Using PBEsol in VASP 6.6.1, we look for the pressure that brings the band gap of Ba3HfTi2O9 (P4/mmm) to 1.808 eV, within 0.005 eV. Keep in mind, though, that runs are possible at 0, 3, 6 and 9 GPa and nowhere in between.

We start at 0 GPa, which gives 1.743 eV. An extreme setting was tried first, and its value is too low. The search therefore moves to the remaining side, starting with 3 GPa, which yields 1.777 eV. Following a straight line through the last two results lands us near 5.7 GPa. Running at the closest setting, 6 GPa, we get 1.808 eV. That is within the tolerance of the target, so the search stops here.